I want the transverse speed of sound of HfSiS (P4/nmm) to come to 2.862 km/s, within 0.020 km/s, and I search for the share of Si replaced by Ge that achieves this with PET-OMAD-S calculations in UPET. I can only run the calculations at 0, 25, 50, 75 and 100 %, so the answer must be picked from these settings.

At 75 %, the first result is 2.914 km/s. This is too high, and one run does not tell me which way to go. So I make a second run at 100 %, which gives 2.849 km/s. This is within the tolerance of the target, so I stop here after two runs.